At which pressure does the mean nearest-neighbour distance of Co2NiSi6 (P-3m1) come to 2.244 Å, within 0.003 Å? Calculations with r2SCAN in VASP answer this. Only the settings 0, 4, 8, 12 and 16 GPa can be used for the calculations.

The search begins at 0 GPa. The result is 2.284 Å.
So far the result is too high. It is known that pressure usually brings the atoms closer together, and this points to 4 GPa as the next setting. That run gives 2.269 Å.
From the last two runs, a linear estimate places the target near 10.7 GPa. The run at 12 GPa, the nearest available setting, gives 2.244 Å.
This is within the tolerance, so the search ends here after three runs.

The runs discussed so far are summarized below, in the sequence in which they were performed.

\begin{tabular}{lr}
\hline
pressure (GPa) & mean nearest-neighbour distance (Å) \\
\hline
0 & 2.284 \\
4 & 2.269 \\
12 & 2.244 \\
\hline
\end{tabular}